The goal here is to find the pressure at which Ru2AsS (Pmm2) has a mean nearest-neighbour distance of 2.340 Å, within 0.002 Å. We answer this with LDA, using GPAW. Keep in mind that the settings are fixed in advance. Only 0, 5, 10 and 15 GPa can be used.

As a starting point, we take 0 GPa. The result is 2.373 Å.

We know that pressure usually brings the atoms closer together. With the current value too high, this points to 5 GPa as the next setting, which gives 2.360 Å.

A straight line through the last two runs reaches the target at about 12.7 GPa. The nearest available setting is 15 GPa, which gives 2.339 Å.

Since this is close enough to 2.340 Å, the search is complete.